### Finding the pressure that gives CsRbSn2Cl6 (P4/mmm) the wanted mean nearest-neighbour distance

So here's the problem: for CsRbSn2Cl6 (P4/mmm), what pressure gives a mean nearest-neighbour distance of 2.921 Å, to within 0.006 Å? We'll work it out with PBEsol calculations in VASP. We can only run the calculation at a fixed set of settings, namely 0, 1, 2, 3 and 4 GPa.

So first we try 4 GPa. That gives 2.853 Å.
The current value is too low. It is known that pressure usually brings the atoms closer together. Following that, the next setting is 3 GPa, with a result of 2.877 Å.
A straight line through the last two results hits the target at roughly 1.2 GPa. The nearest setting to that is 1 GPa, which gives 2.935 Å.
Somewhere between 1 GPa and 3 GPa the target must be reached, so we try 2 GPa next and get 2.904 Å.
Neither 1 GPa nor 2 GPa gives a result within the tolerance of the goal, even though 2.921 Å lies between them and they are neighbours. The closer one is 1 GPa, which gives 2.935 Å. Interpolating linearly between the two results, we would expect to reach the target at about 1.5 GPa.